Calculations with PET-OMAD-S in UPET 0.3.1 were used to find the strain along [001] under uniaxial stress at which the volume per atom of Si4GeC3 (Cm) is 12.51 Å³, within 0.02 Å³. There are no runs outside -2, -1, 0, +1 and +2 %, so intermediate settings cannot be checked.

At 0 % the result is 12.44 Å³. The value so far is too low. Since stretching a crystal usually gives it more volume, the next setting to try is +1 %, which gives 12.51 Å³. The target was 12.51 Å³, and this result is within the tolerance, which ends the search.